# Searching crystals of space group I-4 that contain oxygen for a crystal with the band gap I need

The question is which of 14 crystals of space group I-4 that contain oxygen has a band gap of 3.8 eV, within 0.1 eV. The band gap is calculated for one candidate at a time with PBEsol in CP2K. The candidates and their mean nearest-neighbour distances, as obtained in earlier calculations, are as follows:

| candidate | mean nearest-neighbour distance (Å) |
|---|---|
| NaLaHfSnO6 | 2.14 |
| SrCaTiPtO6 | 2.06 |
| SrCaTiSnO6 | 2.08 |
| YScV2O8 | 1.82 |
| ZrHfTi2O8 | 1.90 |
| LuYV2O8 | 1.83 |
| Zr2HfGeO8 | 1.95 |
| NaLaZrHfO6 | 2.15 |
| ZrHfTiSiO8 | 1.82 |
| BaSrCaWO6 | 2.11 |
| YV2GaO8 | 1.81 |
| YV2AlO8 | 1.80 |
| LuV2BiO8 | 1.84 |
| RbK2TaO8 | 1.86 |

In earlier results for crystals of space group I-4 that contain oxygen, those with a larger mean nearest-neighbour distance have mostly had a larger band gap as well, and this guides the choice here.

1. The search begins with SrCaTiPtO6, for which the band gap is 0.9 eV.
2. The result is too low, so a crystal whose mean nearest-neighbour distance is larger comes next. That is NaLaZrHfO6 (2.15 Å), which gives 3.8 eV.

That matches the target of 3.8 eV, and the search ends after two runs.